Matching a target band gap within a set of crystals that contain nitrogen

The question here is which of 13 crystals that contain nitrogen has a band gap of 4.45 eV to within 0.20 eV. We calculate the band gap candidate by candidate with vdW-DF3-opt2, using Quantum ESPRESSO.

The mean nearest-neighbour distance of each candidate is known from earlier calculations and is listed below.

```
candidate,mean nearest-neighbour distance (Å)
GaN (zinc blende),1.96
ScAl2B3N6 (P31m),1.66
Al4PN3 (Pm-3m),2.19
Ga2In4As3N3 (P3m1),2.23
ZrSi5N8 (I-4),1.77
Al3B3Sb2PN3 (P31m),1.83
Si3N4 (P6_3/m),1.74
Si5GeN8 (I-4),1.76
Si5SnN8 (I-4),1.76
H4C9N2O (C2/m),1.21
BN (zinc blende),1.57
NbN (WC type),2.23
ZrN (rock salt),2.29
```

For crystals that contain nitrogen, earlier results indicate that the band gap is mostly smaller where the mean nearest-neighbour distance is larger. We rely on this when choosing candidates.

For Ga2In4As3N3, the first candidate, we obtain 0.00 eV.

To bring the result up, we pick a crystal with a smaller mean nearest-neighbour distance, namely BN (1.57 Å), and obtain 4.47 eV.

This meets the target of 4.45 eV within the tolerance, so the search ends with this crystal.